A volume per atom of 28.2 Å³, within 0.6 Å³, is looked for among 15 crystals that contain calcium. Candidates are calculated singly with SevenNet-l3i5 in SevenNet 0.13.0.

The candidates are listed with their known mean atomic mass.

| candidate | structure | mean atomic mass (u) |
|---|---|---|
| Ca4MgGe4Pb3 | P-43m | 91 |
| SrCaHf2O6 | Fm-3m | 58 |
| Ca2ScReO6 | Fm-3m | 41 |
| CaZrPd2Sn2 | R3m | 97 |
| CaMg2Sb2 | P-3m1 | 66 |
| Ca2LaNbO6 | Fm-3m | 41 |
| SrCa3Sc2Ru2O12 | R3 | 35 |
| CaSn2PbO6 | Amm2 | 58 |
| CaCuSeO | Pmmm | 50 |
| CaNi5 | P6/mmm | 56 |
| Ca3BiN | Pm-3m | 69 |
| SrCaTi2O6 | P4mm | 32 |
| Ca2ZrO4 | I4/mmm | 34 |
| CaCdF4 | Cmmm | 38 |
| CaC2 | I4/mmm | 21 |

Earlier results for crystals that contain calcium show that those with a higher mean atomic mass mostly have a larger volume per atom. This was used to guide the choice of candidates. For SrCaTi2O6, the first candidate, a volume per atom of 12.2 Å³ is calculated. With the result below the target, Ca4MgGe4Pb3 is calculated next, as its mean atomic mass of 91 u is higher. This yields 28.5 Å³. The search is complete at this point. The crystal sought is this one, found after two runs.